## Selection of a crystal by change in volume per atom from cadmium-doped crystals

Among 11 cadmium-doped crystals, one with a change in volume per atom of 0.75 %, within 0.10 %, was sought. Candidates were calculated one after another with r2SCAN+rVV10 in the unnamed plane-wave code. For reference, the candidates' distances to the site's neighbours from earlier calculations were as follows.

| candidate | crystal structure | defect | mean distance to neighbours (Å) |
|---|---|---|---|
| TiAl | P4/mmm | Cd-doped, cell of 32 atoms | 2.882 |
| LiTaO3 | R3c | Cd-doped, cell of 40 atoms | 2.125 |
| Mg2AlAgTe4 | I-42m | Cd-doped, cell of 40 atoms | 2.802 |
| GeSb4Te6S | P-3m1 | Cd-doped, cell of 48 atoms | 3.038 |
| ZrAg5 | P4/mmm | Cd-doped, cell of 24 atoms | 2.974 |
| Mg2InAgTe4 | I-42m | Cd-doped, cell of 40 atoms | 2.812 |
| Ta2O5 | C2/c | Cd-doped, cell of 28 atoms | 2.233 |
| Ti2Al2NiCu2Ir | P-4m2 | Cd-doped, cell of 32 atoms | 2.663 |
| ScVO4 | I4_1/a | Cd-doped, cell of 24 atoms | 2.282 |
| MgAl2O4 | Cmcm | Cd-doped, cell of 70 atoms | 2.146 |
| Ta2Si | I4/mcm | Cd-doped, cell of 24 atoms | 3.036 |

Earlier data on cadmium-doped crystals linked a larger distance to the site's neighbours with a smaller change in volume per atom in most cases. This relation, limited to cadmium-doped crystals, directed the search.

For Cd-doped GeSb4Te6S, the first candidate, the result was -1.16 %. Since the value fell short of the target, Cd-doped Mg2InAgTe4 was chosen for its smaller distance to the site's neighbours of 2.812 Å. Its result was -0.18 %. A straight line through the two latest results set the target near a distance to the site's neighbours of 2.598 Å, so Cd-doped Ti2Al2NiCu2Ir, at 2.663 Å, was calculated next. It gave 2.06 %. A linear estimate from the last two results placed the target near a distance to the site's neighbours of 2.750 Å. The closest candidate left was Cd-doped Mg2AlAgTe4, at 2.802 Å, which gave 0.81 %. With this result inside the tolerance, the crystal was identified and no further candidates were examined. The search used four runs.